SnO2 (rutile): share of Sn replaced by Si required for a given band gap

For SnO2 (rutile), the share of Sn replaced by Si giving a band gap of 2.454 eV, to within 0.200 eV, was sought through a series of calculations with PBEsol in CP2K 2026.2. The crystal structures had been relaxed beforehand with r2SCAN. Only the settings 0, 25, 50, 75 and 100 % were open to calculation.

The run at 0 % came first and gave 0.904 eV. The value from the first run was too low, and that run had already used a setting at the limit of the range. This left settings on one side only. The run with 25 % gave 1.434 eV. A straight line through the last two runs reached the target at about 73 %. The nearest available setting, 75 %, gave 3.587 eV. The straight line through the two most recent results crossed the target near 49 %. At 50 %, the nearest available setting, the result was 2.409 eV. The result lay within the tolerance around the target of 2.454 eV, so no further run was made.